The pressure required for the maximum zone-centre phonon frequency without LO shift of GaSb (zinc blende) to reach 225.7 cm⁻¹, within a tolerance of 1.0 cm⁻¹, is located by a series of PET-OMAD-S runs in UPET 0.3.1. The search was confined to the discrete settings 0, 1, 2, 3 and 4 GPa.

An initial run at 1 GPa yields 219.8 cm⁻¹.

Since the value is too low and its dependence on the setting is not yet known, a run at 2 GPa is added, giving 225.2 cm⁻¹.

This result is within the tolerance, so the search was concluded.